Calculations with PBE in VASP 6.6.1 were made to find at which pressure the lattice parameter c of Li2Fe3TeO8 (P6_3mc) would come to 9.828 Å, with a tolerance of 0.003 Å. Only the settings 0, 1.5, 3 and 4.5 GPa were open to calculation.

The search began at 0 GPa, where the value came out at 9.885 Å.

So far the result had been too high. It is known that pressure usually shortens the lattice parameters. The search therefore moved to 1.5 GPa, and this gave 9.859 Å.

By a linear estimate through the last two points, the target lay at about 3.3 GPa. At 3 GPa, the nearest setting that could be used, the result was 9.854 Å.

Since the last step had moved toward the target without reaching it, the search went on to 4.5 GPa. This gave 9.829 Å.

This result met the target of 9.828 Å within the tolerance, which ended the search after four runs.

All calculations mentioned in this section appear below, listed in the sequence in which they were run.

| pressure (GPa) | c (Å) |
|---|---|
| 0 | 9.885 |
| 1.5 | 9.859 |
| 3 | 9.854 |
| 4.5 | 9.829 |